For CdS (P6_3mc), the pressure that gives a lattice parameter a of 4.254 Å, within 0.002 Å, is sought here with RPBE in VASP. Calculations can be carried out only at the following settings: 0, 0.5, 1 and 1.5 GPa.

A first run at 1 GPa yields 4.225 Å. It is known that pressure usually shortens the lattice parameters. With the current value too low, the search moves to 0.5 GPa, and the run returns 4.239 Å.

Drawing a straight line through the last two results points to about -0.04 GPa. At 0 GPa, the nearest setting available, the result is 4.253 Å. The target of 4.254 Å is met at 0 GPa, with 4.253 Å, after three runs.